Finding the biaxial strain in the (0001) plane that gives Al2O3 (R-3c) the wanted density

The goal is to find the biaxial strain in the (0001) plane at which the density for Al2O3 (R-3c) comes to 4.00 g/cm³, within 0.01 g/cm³. I ran SevenNet-0 calculations in SevenNet at several settings. Runs are limited to -3.6, -2.4, -1.2 and 0 %, and no other settings are available.

First run: 0 %, giving 3.87 g/cm³.

The value so far is too low. Since stretching a crystal usually lowers its density, the next setting to try is -2.4 %, which gave 4.00 g/cm³. That sits within the tolerance of the target, so no further runs are needed. Total: two runs.